# Selecting from films with (110) faces by ionisation energy

The task is to find which of 13 films with (110) faces has an ionisation energy of 6.04 eV, within 0.09 eV. The ionisation energy is calculated for one candidate at a time, with PW91 in GPAW. The crystal structures had been relaxed with PBE before these calculations. For each candidate, the band gap is already known from previous calculations. The table collects these values.

```
candidate	crystal structure	film	band gap (eV)
In2BiAs(110)	–	10 Å, As at the surface	0.19
InBi(110)	–	10 Å, Bi at the surface	0.19
ZnO(110)	zinc blende	11.5 Å	1.10
CdS(110)	zinc blende	12.6 Å	1.48
SiGeO4(110)	C222_1	5.1 Å	4.21
SiGe(110)	zinc blende	9.9 Å, H-capped	1.21
AlAs(110)	zinc blende	12.2 Å	1.05
InSb(110)	zinc blende	9.4 Å	0.76
Ga2AsP(110)	Pmc2_1	6.9 Å	1.36
GaN(110)	zinc blende	9.7 Å	1.52
Li2O(110)	antifluorite	8.2 Å	3.34
Zn3SO2(110)	Cmc2_1	15.5 Å	1.55
In2SbP(110)	–	8 Å, Sb at the surface	0.62
```

For films with (110) faces, earlier results link band gap and ionisation energy. A higher value of one mostly comes with a higher value of the other. The choice of candidates follows this.

The first candidate is Zn3SO2(110). Its ionisation energy comes out as 6.46 eV.

This result is too high. A crystal with a smaller band gap is therefore next. This is ZnO(110), with a band gap of 1.10 eV. It gives 6.07 eV.

The tolerance is met. The search ends after two runs.